Choosing the strain along [1-100] under uniaxial stress for a wanted Fermi velocity of WMoN2 (P-3m1)

Which strain along [1-100] under uniaxial stress brings the Fermi velocity of WMoN2 (P-3m1) to 7.05 ×10⁵ m/s, within 0.01 ×10⁵ m/s? PBE calculations in SIESTA give the answer. Calculations can be done at -4.5, -3, -1.5 and 0 % and at no other settings.

First run at 0 %: 7.20 ×10⁵ m/s. Because the first run already sits at the end of the available range and its result is too high, the search continues on the one remaining side with −3 %, which yields 7.06 ×10⁵ m/s. This is within tolerance of the target, so the search ends.